SIESTA 5.4.2 calculations with LDA guide the search. The target is a gap between filled and empty levels of 0.185 eV for Al2SeS (sheet), within 0.020 eV. We vary the share of Al replaced by Cd. PBEsol provides the relaxed structures. The calculations here start from them. We restrict the search to the settings we can compute, which are 0, 4.17, 7.14 and 12.5 %.

At 4.17 % the calculation gives 0.217 eV.

The result lies too high. A single run cannot show the trend. We test 7.14 % and get 0.130 eV.

The target of 0.185 eV sits between the results of 4.17 % and 7.14 %, two adjacent settings. Neither is close enough. So the search stops here. The nearer one is 4.17 %, which gives 0.217 eV. A straight line between them meets the target at about 5.3 %.